At what strain along [100] under uniaxial stress does the volume per atom of In3Sb2P (I4/mmm) come to 25.974 Å³, within 0.010 Å³? This is settled by calculations with r2SCAN in VASP 6.6.1. No settings other than -0.8, 0, +0.8 and +1.6 % were accessible to the calculations.

A first calculation at +1.6 % gives 26.041 Å³. It is known that stretching a crystal usually gives it more volume. As the current value is too high, the next run uses 0 % and gives 25.907 Å³.

A straight line through the last two runs reaches the target at about +0.80 %. The nearest available setting, +0.8 %, gives 25.979 Å³. This is close enough to the target, and three runs suffice.